At which biaxial strain in the (100) plane does the quasiparticle mass enhancement of NiPt (P4/mmm) reach 1.637, within 0.005? Calculations with PBEsol+DMFT in w2dynamics answer this. We take the structures as relaxed with PBEsol and do not relax them again. The DMFT results are for the paramagnetic state at 600 K. Only the settings -1.2, 0, +1.2 and +2.4 % are available for calculation.

We start at 0 % and obtain 1.605. That is too low, and one run does not show which way to go, so we try +1.2 %. It gives 1.639. This one is within the tolerance, and the search finishes.